Finding the pressure at which Al2PN (P3m1) reaches a given density

The task is to determine at which pressure the density of Al2PN (P3m1) comes to 2.866 g/cm³ within 0.008 g/cm³. Each run is an HSE06 calculation in VASP. We are restricted to the settings 0, 2.5, 5 and 7.5 GPa, and no other runs can be performed.

Starting at 0 GPa, we find 2.757 g/cm³. At this stage the value is too low. It is known that pressure raises the density, and so the setting 5 GPa should bring the value closer to the target. The run gives 2.863 g/cm³. The result lies within the tolerance, and the search for 2.866 g/cm³ is complete after two runs.